**Finding the pressure at which Mg2SeS (P3m1) reaches a chosen volume per atom**

The question is at which pressure the volume per atom of Mg2SeS (P3m1) reaches 23.2 Å³, to within 0.1 Å³. We answer it by calculation with PET-OMat-S in UPET. The calculations are limited to a fixed set of settings, namely 0, 2, 4 and 6 GPa, and no values in between are available.

Starting at 0 GPa, we find 25.0 Å³. The value so far is too high. Since pressure lowers the volume per atom, the next setting should lie on the side this indicates, and so we take 4 GPa, which gives 23.2 Å³. That lies within the tolerance of the target, so the search ends here.